Matching a wanted shear modulus within crystals that contain gallium

We are looking among 13 crystals that contain gallium for one with a shear modulus of 26.5 GPa, give or take 3.0 GPa. Each candidate is calculated separately with MACE-MPA-0 in MACE 0.3.16.

Earlier calculations provide the formation energy for every candidate, listed in the following table.

| candidate | structure | formation energy (eV/atom) |
|---|---|---|
| Al2GaInSb4 | Pm | −0.144 |
| KGaO2 | R-3m | −1.816 |
| La2ScGaO6 | P4/mmm | −3.131 |
| Al4Ga | C2/m | 0.010 |
| CaGa2CdPd | P4/nmm | −0.526 |
| AlGa2As2N | P3m1 | −0.312 |
| AlGaIn2O4 | P-6m2 | −1.856 |
| MgZnGa4O8 | F-43m | −2.113 |
| Sc2Al4GaInO12 | P-1 | −2.776 |
| AlGaIn2O6 | Pm | −2.140 |
| Mn4AlGaB4 | Cmmm | −0.419 |
| AlGa3InBP6 | P1 | −0.298 |
| Sc2AlGa3P6 | P31m | −0.586 |

We can use what is known for crystals that contain gallium. In earlier results, those with a higher formation energy mostly had a lower shear modulus, so that is how we pick.

The first calculation, for MgZnGa4O8, gives a shear modulus of 72.3 GPa. Above the target, so a higher formation energy is next: Sc2AlGa3P6 with −0.586 eV/atom. Result: 25.0 GPa. The search ends with Sc2AlGa3P6 at 25.0 GPa, after two runs.